Among 17 crystals of two elements, one with a density of 5.55 g/cm³ to within 0.30 g/cm³ was sought. Candidates were calculated one at a time with PBEsol+D4 in VASP 6.6.1.

Below, the candidates are listed together with their mean atomic mass, which is known beforehand.

| candidate | structure | mean atomic mass (u) |
|---|---|---|
| WC | rock salt | 98 |
| ScNb | WC type | 69 |
| Al2Cu | P4/mmm | 39 |
| SiC | wurtzite | 20 |
| GaF | zinc blende | 44 |
| CaO | I4_1md | 28 |
| CdSe | wurtzite | 96 |
| AlSn | WC type | 73 |
| AlN | rock salt | 20 |
| HfO2 | rutile | 70 |
| MgB2 | cubic Laves | 15 |
| GaP | zinc blende | 50 |
| WSi2 | I4/mmm | 80 |
| CuI | zinc blende | 95 |
| TiSi2 | Fddd | 35 |
| GaN | rock salt | 42 |
| TaSe2 | CdI2 type | 113 |

Since, for crystals of two elements, a higher mean atomic mass has mostly been found together with a higher density, this trend served as a guide for the choice.

The search opens with HfO2, whose density comes out at 9.52 g/cm³. The value lies above the target. The search therefore moves to TiSi2, whose mean atomic mass of 35 u is lower, and obtains 4.25 g/cm³. A straight line through the last two results puts the target at a mean atomic mass of about 44 u. Of the remaining candidates, GaF comes nearest (44 u) and gives 3.45 g/cm³. The result for GaF moved away from the target, contrary to the rule of thumb, so the mean atomic mass is evidently not all that counts. Since the value is below the target, the next choice is ScNb, whose mean atomic mass is higher at 69 u. The result is 5.85 g/cm³. With 5.85 g/cm³, ScNb meets the target after four runs.